Using PBEsol in VASP, we determine at which biaxial strain in the (0001) plane the volume per atom of HfSi2GeO8 (P3) comes to 18.22 Å³, within 0.05 Å³. Calculations are available only at the following settings: -1.6, -0.8, 0, +0.8 and +1.6 %.

At 0 %, the starting point, the result is 18.74 Å³.

Because stretching a crystal usually gives it more volume, a result that is too high tells us which side to search on. The next run uses -0.8 % and gives 18.48 Å³.

A linear estimate from the last two results puts the target near -1.60 %. We run the closest available setting, -1.6 %, and obtain 18.23 Å³.

The value is within the tolerance, which completes the search after three runs.

All runs discussed so far are collected in the following table, in the order they were made.

| strain (%) | volume per atom (Å³) |
|---|---|
| 0 | 18.74 |
| -0.8 | 18.48 |
| -1.6 | 18.23 |